At what biaxial strain in the (001) plane does the minimum direct gap of HfGeO4 (I4_1/a) come to 4.219 eV, within 0.030 eV? To answer this, we ran calculations with AM05 in SIESTA at a sequence of settings. The calculations could only be carried out at -1.2, 0, +1.2 and +2.4 %, so the answer has to be read from these settings.

A first run at +2.4 % yielded 3.600 eV. Since the first result was too low and had come from a setting at the edge of the range, every remaining candidate lay on a single side of it. The search moved to 0 %, and this run gave 4.060 eV. From a linear estimate based on the last two runs we expected the target at about -0.8 %, so we ran at -1.2 %, the closest setting available, and obtained 4.206 eV. Since this is within the tolerance, the search was complete.